To find the strain along [100] under uniaxial stress for which the minimum direct gap of Al7Ga2As6P3 (Cm) is 2.55 eV (within 0.02 eV), I ran a series of GLLB-SC calculations in GPAW. All calculations used structures that had previously been relaxed with PBEsol. Only -4.5, -3, -1.5 and 0 % can be used as settings.

A first run at 0 % results in 2.82 eV. First run: an extreme setting, and the value is too high. There is nothing further out in that direction, so the search moves the other way. -1.5 % gives 2.70 eV.

A straight line through the last two runs reaches the target at about -3.4 %. The nearest available setting is -3 %, which gives 2.56 eV. That is close enough to the target of 2.55 eV, and no further runs were needed.